**Screening crystals that contain indium for a given Fermi velocity**

The question is which of 9 crystals that contain indium has a Fermi velocity of 9.7 ×10⁵ m/s, within 0.2 ×10⁵ m/s. The Fermi velocity was calculated for one candidate at a time, with revPBE in FLEUR MaX-R8.1. The crystal structures had been relaxed with PBE before these calculations. The mean atomic mass is already known for all candidates:

\begin{tabular}{lrr}
\hline
candidate & structure & mean atomic mass (u) \\
\hline
InAu & P4/mmm & 155.9 \\
InP & NiAs type & 72.9 \\
InCo2Ni & I4/mmm & 72.8 \\
In2Ag & R-3m & 112.5 \\
ScInAg2 & Heusler & 93.9 \\
In2Ag & R3m & 112.5 \\
InP & rock salt & 72.9 \\
InCuO2 & P4mm & 52.6 \\
In3Sn & Cmmm & 115.8 \\
\hline
\end{tabular}

Earlier results for crystals that contain indium show that those with a higher mean atomic mass mostly also have a higher Fermi velocity, and this is used to guide the choice of candidates.

The first candidate is InCo2Ni, with a calculated Fermi velocity of 2.2 ×10⁵ m/s.

The value is too low. Moving to a higher mean atomic mass, the next candidate was InAu, with 155.9 u, and it gave 11.6 ×10⁵ m/s.

The value is too high. Moving to a lower mean atomic mass, the next candidate was In3Sn, with 115.8 u, and it gave 9.7 ×10⁵ m/s.

This is the crystal in question, and the search ends after three runs.